# Screening crystals of space group P3m1 for a target band gap

The question is which of 11 crystals of space group P3m1 has a band gap of 2.55 eV, within 0.10 eV. I calculate the band gap with HSE06 in VASP, one candidate at a time. The structures come from an earlier relaxation with PBEsol, not with the method used here.

I start from the known mean atomic mass of the candidates, listed here.

```
candidate   mean atomic mass (u)
Cd3SnTeSe3                 102.6
ZnGeAsP                     61.0
Ge2SnTe3                   107.8
Zn2TeSe                     84.3
InAuSe2                    117.4
ZnBe3Se2S2                  39.3
In2PN                       68.7
ZnCdSeS                     72.2
Hg2PCl                     116.9
ZnHgSe2                    106.0
WMoTeO9                     45.9
```

Among crystals of space group P3m1, a higher mean atomic mass mostly goes with a smaller band gap, according to earlier results. That guides which candidate I try.

1. InAuSe2 goes first, at 0.00 eV.
2. The value is too low. Next is ZnGeAsP, with a lower mean atomic mass of 61.0 u, and it gives 0.00 eV.
3. The result falls short, so a crystal with a lower mean atomic mass comes next. For ZnBe3Se2S2 (39.3 u) I get 4.10 eV.
4. A linear estimate places the target at a mean atomic mass near 47.5 u. Among the remaining crystals, WMoTeO9 with 45.9 u is closest. It gives 2.54 eV.

It falls within the tolerance, so this crystal is the one, found after four runs.